## Finding the share of W replaced by Mo that gives YTaW4 (F-43m) the wanted density

To find out at which share of W replaced by Mo the density of YTaW4 (F-43m) equals 12.62 g/cm³ within 0.30 g/cm³, a series of PBEsol runs was made in VASP 6.6.1. Keep in mind that results exist only at 0, 25, 50, 75 and 100 %.

A first calculation at 75 % comes out at 11.46 g/cm³. Too low so far. To see which way the value moves, we add a run at 25 %, which gives 14.03 g/cm³.

Going by a straight line through the last two runs, the target should be at about 52 %. Running at the nearest setting, 50 %, gives 12.75 g/cm³. This hits the target. The setting is 50 %, with a value of 12.75 g/cm³, found in three runs.

Here are all the runs described above, in the order they were made.

| share replaced (%) | density (g/cm³) |
|---|---|
| 75 | 11.46 |
| 25 | 14.03 |
| 50 | 12.75 |